# Matching a required maximum zone-centre phonon frequency without LO shift within crystals of space group P-3m1

The task is to identify which of 9 crystals of space group P-3m1 reaches a maximum zone-centre phonon frequency without LO shift of 1145.84 cm⁻¹ within 20.00 cm⁻¹. Calculations with MACE-MPA-0 in MACE 0.3.16 treat one candidate at a time.

Earlier calculations provide the volume per atom for all candidates. These values are collected below.

```
candidate,volume per atom (Å³)
RuMo2Si6,14.872
CeY2H9,9.066
ZrTa2Ge3,18.625
Ni6Cu2AuSn3,13.858
ZrHf2C2N,12.458
TaNb2P3,15.085
Sc2AlN3,10.506
Ti3Al2Mo,15.834
HfTa2CN2,11.205
```

For crystals of space group P-3m1, earlier results indicate that the volume per atom and the maximum zone-centre phonon frequency without LO shift mostly move in opposite directions: a larger volume per atom tends to accompany a smaller value of maximum zone-centre phonon frequency without LO shift. The choice of candidates follows this. First, Ti3Al2Mo is calculated, giving a maximum zone-centre phonon frequency without LO shift of 334.52 cm⁻¹. To raise the value, the next candidate is Sc2AlN3, with a smaller volume per atom of 10.506 Å³. Its result is 683.44 cm⁻¹. This result is too low, so the next candidate has a smaller volume per atom: CeY2H9, with 9.066 Å³. It gives 1152.20 cm⁻¹. This crystal matches the target 1145.84 cm⁻¹, so the search stops here after three runs.